Which pressure gives Zr2Nb3C2N3 (R3m) a lattice parameter c of 38.408 Å, within 0.050 Å? Each run is a PBEsol calculation in VASP 6.6.1. The available settings are 0, 3, 6 and 12 GPa, and no runs can be made at other values.

Starting at 3 GPa, the result is 38.624 Å. Current value: too high. It is known that pressure usually shortens the lattice parameters. This points to 12 GPa as the next setting, and it gives 38.278 Å.

The last two points put the target near 8.6 GPa on a straight line. Run at 6 GPa, the nearest available, gives 38.504 Å. The target of 38.408 Å falls between the results of two adjacent settings, 6 GPa and 12 GPa. Both miss the tolerance, so the search stops without a match. The best available is 6 GPa at 38.504 Å. A linear estimate places the target at about 8.5 GPa.